### NiPd (P4/mmm): adjusting the shear strain between [100] and [001] to match a given mean nearest-neighbour distance

Here is a search problem. For NiPd (P4/mmm), at which shear strain between [100] and [001] does the mean nearest-neighbour distance come to 2.6102 Å within 0.0020 Å? The runs use PBE in VASP. For this exercise, a calculation can be done at 0, +1.2, +2.4 and +3.6 %, but not in between or beyond these values.

We start at 0 %. The result is 2.6313 Å. We began at one end of the range and got a value above the target. The search can only continue in one direction now. Trying +1.2 % gives 2.6202 Å. A linear estimate from the last two runs puts the target at roughly +2.3 %. The nearest setting we can use is +2.4 %, which gives 2.6091 Å. This meets the target of 2.6102 Å within the tolerance, which took three runs in all.